# AlGaIn2P4 (R3m): matching a target mean nearest-neighbour distance by adjusting the strain along [11-20] under uniaxial stress

Our aim is a mean nearest-neighbour distance of 2.3955 Å for AlGaIn2P4 (R3m), within 0.0004 Å. The setting to vary is the strain along [11-20] under uniaxial stress, and each run is a PET-MAD-S 1.6+D3(BJ) calculation in UPET. Runs can be done at -2.4, -1.2, 0, +1.2 and +2.4 %, but not at any setting in between or beyond.

The search begins at −2.4 %, with a result of 2.3913 Å. The value we have is too low, and we know that stretching a crystal usually moves its atoms apart. That points us to 0 %. This run gives 2.3997 Å. From a straight line through the two latest results, the target should be reached at about −1.2 %. Running at −1.2 %, the nearest option, gives 2.3955 Å. This lies within the tolerance, and we stop here after three runs.

Here is the full list of runs, kept in the order in which we made them.

| strain (%) | mean nearest-neighbour distance (Å) |
|---|---|
| −2.4 | 2.3913 |
| 0 | 2.3997 |
| −1.2 | 2.3955 |